Goal: a mean nearest-neighbour distance of 1.7987 Å for SnSiO4 (P2_1/c), within 0.0010 Å, set by biaxial strain in the (001) plane. All runs are r2SCAN calculations in VASP 6.6.1. Calculations can be set up at -2.4, -1.2, 0, +1.2 and +2.4 % and at no other settings.

Starting at 0 % gives 1.8184 Å. The current value is too high, and stretching a crystal usually moves its atoms apart. The search therefore moves to -2.4 %. The result there is 1.7986 Å. That meets the target within the tolerance. The search stops here after two runs. An interpolation between runs puts the exact value of 1.7987 Å near -2.39 %.